For CuIrAs2I2 (P2_1/c), the lattice parameter a should come to 6.09 Å, within 0.02 Å, and the task is to find the pressure that does this. Calculations are made with LDA in SIESTA. For reference, the settings that can be run are 0, 2, 4 and 8 GPa. Values in between cannot be computed directly.

The first run, at 0 GPa, gives 6.30 Å. So far the result is too high. It is known that pressure usually shortens the lattice parameters. That points to 2 GPa as the next setting, and it gives 6.22 Å. The straight line through the two latest points crosses the target at roughly 5.2 GPa. At 4 GPa, the nearest setting, the value is 6.15 Å. The last step went the right way but not far enough, so the next run is at 8 GPa. It gives 6.05 Å. Between 4 GPa and 8 GPa the result passes the target of 6.09 Å, but neither of these two neighbouring settings lands within the tolerance. The nearest result is 6.05 Å, from 8 GPa. A straight-line estimate puts the target at about 6.4 GPa.